Of 12 crystals that contain selenium, which reaches a longitudinal speed of sound of 3.967 km/s (tolerance 0.030 km/s)? Each candidate is calculated in turn with PET-OMat-S in UPET 0.3.1. Known in advance for all candidates: the mean atomic mass.

```
candidate           mean atomic mass (u)
Mn2GaAgSe4 (I-42m)                    75
Cd3HgSeS3 (P3m1)                      89
SnPb4Se5 (I4/mmm)                    134
Mg2GaAgSe4 (I-42m)                    68
ZnCd2Te2Se (I-4m2)                   104
AgPSe (Pnma)                          73
Cd8TeSe4S3 (R3m)                      90
CdHgSeS (Ima2)                       106
Cd2HgTeSeS (C2)                      111
Cd4Te2SeS (C2/m)                     102
BeCu2GeTe2Se2 (C2)                    78
Cd3HgSe4 (P-43m)                     107
```

The choice of candidate relies on earlier results for crystals that contain selenium, in which a higher mean atomic mass mostly came with a lower longitudinal speed of sound.

1. The first candidate, Cd4Te2SeS, gives 3.509 km/s.
2. A lower mean atomic mass should raise the result. Candidate AgPSe (73 u) gives 3.487 km/s.
3. AgPSe does not follow the rule of thumb: its result is further from the target. Other factors besides the mean atomic mass play a part. Since the value is below the target, Mg2GaAgSe4 follows, with its lower mean atomic mass of 68 u. It gives 3.966 km/s.

This crystal meets the target within tolerance, found after three runs. End of search.